Biaxial strain in the (010) plane needed for a chosen density in ZrCl4 (P2/c)

Question: at which biaxial strain in the (010) plane does the density of ZrCl4 (P2/c) reach 2.83 g/cm³, within 0.01 g/cm³? We answer this with PBE+D3(BJ) calculations in VASP. Runs are only possible at -0.75, 0, +0.75 and +1.5 %.

Run 1 is at 0 % and gives 2.81 g/cm³.
The last result is too low. The relevant physics is that stretching a crystal usually lowers its density. -0.75 % lies on the side this suggests. Its result is 2.83 g/cm³.
The result falls within the tolerance. The search is done, with two runs in total.